For CaHfSO2 (P4/mmm), which pressure gives a density of 5.90 g/cm³, within 0.02 g/cm³? Each run is a SevenNet-l3i5 calculation in SevenNet 0.13.0. Only the following settings are available: 0, 3, 6 and 9 GPa.

The first run is at 0 GPa. It gives 5.45 g/cm³. Because pressure raises the density and the current value is too low, the next setting to try is 6 GPa. This yields 5.76 g/cm³. The last two runs define a straight line. It hits the target near 8.7 GPa. The run at 9 GPa, the nearest setting, gives 5.89 g/cm³. That meets the tolerance, and the search stops after three runs.

All runs are collected below. They appear in the order in which they were made.

| pressure (GPa) | density (g/cm³) |
|---|---|
| 0 | 5.45 |
| 6 | 5.76 |
| 9 | 5.89 |